**A target minimum direct gap among crystals that contain fluorine**

This search runs through 10 crystals that contain fluorine one by one. It stops at a minimum direct gap of 7.58 eV, within 0.30 eV. All calculations use HSE06 in VASP. Structure relaxation used a different method: PBE.

Below, each candidate appears with its known mean atomic mass.

```
candidate  structure  mean atomic mass (u)
GaF3            R-3c                  31.7
La2BiClF2       P4mm                  93.4
CdF2          rutile                  50.1
CaF2            Pnma                  26.0
LuF3           P-3m1                  58.0
MgF2            Pnma                  20.8
PbF2            Pnma                  81.7
K2Au2I3F3       Fmm2                  91.0
YAgF4           R-3m                  45.5
MgZnF4       P-42_1m                  27.6
```

For crystals that contain fluorine, mean atomic mass and minimum direct gap tend to move in opposite directions. Earlier results show a higher mean atomic mass mostly paired with a smaller minimum direct gap. This steers the choice.

1. The first candidate is MgF2. Its minimum direct gap comes out at 8.30 eV.
2. The result is too high. Next is MgZnF4, with a higher mean atomic mass (27.6 u). It gives 7.47 eV.

This crystal meets the target of 7.58 eV. The search stops.